Which of 16 crystals of three elements has a mean nearest-neighbour distance of 2.4724 Å, within 0.0500 Å? To answer this, the mean nearest-neighbour distance was calculated one candidate at a time using r2SCAN in VASP.

The mean atomic mass of every candidate is already known and is listed in the table below.

| candidate | mean atomic mass (u) |
|---|---|
| LiHgC12 (P6/mmm) | 25 |
| SrCa2Te3 (C2/m) | 92 |
| Na4Ag5P3 (P-1) | 60 |
| Co8SiGe3 (P-6m2) | 60 |
| GeSn5C4 (Imm2) | 71 |
| HfPbO3 (R3m) | 87 |
| K2TaI6 (Fm-3m) | 113 |
| ZrMoN2 (P4/mmm) | 54 |
| LiZr2S4 (C2/m) | 45 |
| HfNbO4 (P-42_1m) | 56 |
| MgNi4Ge (P-6m2) | 55 |
| TiPt6Si2 (P-6) | 142 |
| RbNaO2 (Pmmn) | 35 |
| W3P2N (R32) | 105 |
| CaV2O6 (Fm-3m) | 26 |
| Al2GaN3 (Immm) | 28 |

Since earlier results for crystals of three elements show that a higher mean atomic mass generally comes with a larger mean nearest-neighbour distance, this was used as a guide in the search.

I started with Al2GaN3, and its mean nearest-neighbour distance comes out as 2.0252 Å. Since the result is too low, I chose a crystal with a higher mean atomic mass next, namely Na4Ag5P3 (60 u), and it gives 2.4927 Å. This value is sufficiently close to the target, so this crystal is the one the search was aiming for.